# Finding the strain along [110] under uniaxial stress that gives SiC (zinc blende) a target mean nearest-neighbour distance

The question here is at which strain along [110] under uniaxial stress the mean nearest-neighbour distance of SiC (zinc blende) reaches 1.873 Å, within 0.001 Å, and we answer it with PBE calculations in VASP 6.6.1. Only the settings -3, -1.5, 0, +1.5 and +3 % are available for runs, so the search is limited to these.

Starting from 0 %, the result is 1.896 Å. Our current value is too high. Physics points the way here: stretching a crystal usually moves its atoms apart. Following that, we moved to −3 % and obtained 1.873 Å. That is close enough to the target of 1.873 Å, and no further runs are needed.